The biaxial strain in the (010) plane required for a chosen minimum direct gap in WMoTe3S (Imm2)

We wish to determine the biaxial strain in the (010) plane for which WMoTe3S (Imm2) has a minimum direct gap of 0.61 eV, allowing a tolerance of 0.01 eV. Each trial is a calculation with r2SCAN, carried out in VASP. All structures entered the calculations in the form obtained from an earlier relaxation with rev-vdW-DF2. The admissible settings for a run are -3, -2, -1 and 0 %. No other values can be treated.

We begin at −3 %, which yields 0.67 eV. The first run was made at the extreme setting, and the value obtained is too high. Only settings on one side remain, so −2 % is taken next. It gives 0.61 eV. This lies within the tolerance of the target, and the search ends here after two runs.